# Finding a match for a given density of states near the Fermi level in crystals that contain iridium

Task: find which of 11 crystals that contain iridium has a density of states near the Fermi level of 0.77 states/eV per atom, within 0.03 states/eV per atom. The density of states near the Fermi level is calculated for one candidate at a time, with r2SCAN in GPAW. The search starts from the known mean atomic mass of each crystal, listed here.

\begin{tabular}{lrr}
\hline
candidate & structure & mean atomic mass (u) \\
\hline
BaIr2B2 & I4/mmm & 108.68 \\
InIr3 & Cu3Au type & 172.87 \\
CaIrO3 & Cmcm & 56.06 \\
IrRu & P4/mmm & 146.64 \\
IrMo3 & Pm-3n & 120.02 \\
LiAl2Ir & Heusler & 63.28 \\
IrMo & WC type & 144.09 \\
Ti3IrSi4 & Pm & 56.02 \\
PdIrGe & P4/nmm & 123.76 \\
NiPtIr2 & Pmmm & 159.55 \\
Ir7Sb & Fm-3m & 183.41 \\
\hline
\end{tabular}

For crystals that contain iridium, earlier results show a trend: those with a higher mean atomic mass mostly have a higher density of states near the Fermi level. The search uses this.

1. Run 1 is NiPtIr2. The density of states near the Fermi level comes out at 1.18 states/eV per atom.
2. Too high, so we look for a lower mean atomic mass. BaIr2B2 has 108.68 u. It gives 0.23 states/eV per atom.
3. A linear estimate puts the target at about 137.60 u in mean atomic mass. The nearest candidate left is IrMo, with 144.09 u. Result: 0.75 states/eV per atom.

The target was 0.77 states/eV per atom. This crystal meets it, so the search stops.